For Si7Ge5 (P3m1), I want to know at which biaxial strain in the (10-10) plane the density equals 3.62 g/cm³ to within 0.01 g/cm³. I run UPET 0.3.1 with PET-OMat-S at a series of settings to find out. I can only run calculations at the following settings: -1.5, -1, -0.5 and 0 %.

At −0.5 % I get 3.60 g/cm³. The value so far was too low. Since stretching a crystal usually lowers its density, I moved to −1.5 %, on the side this points to, and obtained 3.65 g/cm³.

Drawing a straight line through the last two results, I estimate the target at roughly −0.90 %. I ran the closest available setting, −1 %, and got 3.62 g/cm³. The run at −1 % gives 3.62 g/cm³, which meets the target. I needed three runs.